At which pressure does Ti3TaNb4Ru8 (P4mm) have a density of 10.36 g/cm³? We accept a deviation of 0.03 g/cm³. The calculations use r2SCAN in VASP 6.6.1. You can run the calculation at 0, 4, 8 and 16 GPa, but at no other setting.

The first run is at 0 GPa. It gives 10.22 g/cm³. With 4 GPa we get 10.38 g/cm³. We chose this setting because the last value was too low and pressure raises the density. We are close enough to 10.36 g/cm³ now, so we stop. In total we made two runs. If we interpolate between the runs, we get exactly 10.36 g/cm³ at about 3.50 GPa.